# Search over pressure for a target lattice parameter c in ZnSnO2 (P4mm)

The question addressed here is what pressure gives ZnSnO2 (P4mm) a lattice parameter c of 11.78 Å, within 0.05 Å. It is answered by a sequence of SevenNet-l3i5+D3(BJ) calculations in SevenNet 0.13.0. Calculations are available only at the following settings: 0, 1, 2 and 4 GPa.

The search begins at 0 GPa, where the result is 12.38 Å. So far the result is too high. It is known that pressure usually shortens the lattice parameters. The search therefore moves to 2 GPa, which yields 11.76 Å. This is close enough to the target of 11.78 Å to satisfy the tolerance. The search therefore ends, having required two runs.